Target: change in volume per atom = -1.86 % ± 0.20 %. Candidates: 11 point defects in crystals that contain sulfur. Method: r2SCAN+D3(BJ) in GPAW, one candidate per run. The distance to the site's neighbours of each candidate is known from earlier calculations and is listed below.

```
candidate  crystal structure                      defect  mean distance to neighbours (Å)
HfSnS4                 P-3m1  Ti-doped, cell of 24 atoms                             2.46
NbWSe2S2               P-6m2  Sb-doped, cell of 24 atoms                             2.88
MoSnS4                 P-6m2                      25% Cl                             2.79
ReWMo2S8                Pmm2                     12.5% P                             2.41
Hf2Se3S                 P3m1  Bi-doped, cell of 24 atoms                             2.99
NbSnS4                 P-3m1  Ga-doped, cell of 24 atoms                             2.45
TaS2               CdI2 type  Br-doped, cell of 27 atoms                             2.76
SnSeS                     Pm                       25% I                             3.07
W4Se3S5                   Pm                     12.5% V                             2.40
NbMoS4                 P-3m1                    12.5% As                             2.79
ZrHf4S10                C2/m                      10% As                             2.71
```

Earlier results for point defects in crystals that contain sulfur show that those with a larger distance to the site's neighbours mostly have a larger change in volume per atom. This guides the choice of the next candidate.

1. The first candidate is MoSnS4 with 25% Cl, with a change in volume per atom of 3.11 %.
2. Too high. Next: ReWMo2S8 with 12.5% P, with a smaller distance to the site's neighbours (2.41 Å). Result: -2.91 %.
3. A straight line through the last two results puts the target at a distance to the site's neighbours of about 2.48 Å. Of the crystals left, Ti-doped HfSnS4 comes nearest, with 2.46 Å, and gives -1.79 %.

With this result the crystal matches the target of -1.86 % within the tolerance, and the search stops.